At which biaxial strain in the (001) plane does the strain normal to the plane of RuOsB4 (Pmm2) equal -0.36 %, within 0.08 %? Calculations with PBEsol in VASP 6.6.1 settle it. Only -2, -1, +1 and +2 % can be used. Other settings are not available for runs.

The search starts at -2 %. The result is 0.81 %. So far the result is too high. Since a crystal that is stretched in a plane usually gets thinner across it, the search moves to -1 %. That run gives 0.40 %. The last two runs define a straight line. It meets the target near +0.9 %. The run is made at +1 %, the nearest setting, and gives -0.40 %. The result meets the target of -0.36 % within the tolerance. The search stops after three runs.